# Search among crystals that contain zinc for a target effective electron mass

Which of 11 crystals that contain zinc has an effective electron mass of 0.31 mₑ, within 0.02 mₑ? We calculate the effective electron mass for one candidate at a time, with PBEsol in FLEUR. The crystal structures were relaxed beforehand with PBE. The table lists the minimum direct gap of each candidate as obtained in earlier calculations.

```
candidate        minimum direct gap (eV)
SrMgZnN2 (P2/c)                    1.003
Zn4PbS5 (I-4m2)                    1.642
Mg2Zn3O5 (R3m)                     1.240
MgZnF4 (Cmmm)                      4.769
Mg4ZnO5 (I4/m)                     3.567
Zn3SeS2 (P3m1)                     1.306
MgZnSe2 (Cmmm)                     1.661
MgZnSe2 (P-4m2)                    1.608
Zn2CdSe3 (P3m1)                    0.576
Mg3Zn2O5 (R-3m)                    2.184
Zn2TeSe (P3m1)                     0.356
```

Earlier results for crystals that contain zinc show that those with a larger minimum direct gap mostly have a larger effective electron mass. This guides the choice.

1. Starting with MgZnSe2 (P-4m2), we obtain an effective electron mass of 0.13 mₑ.
2. Since the value is too low, we pick Mg3Zn2O5, whose minimum direct gap is larger at 2.184 eV. The result is 0.30 mₑ.

This crystal fits the target within tolerance, so the search stops here.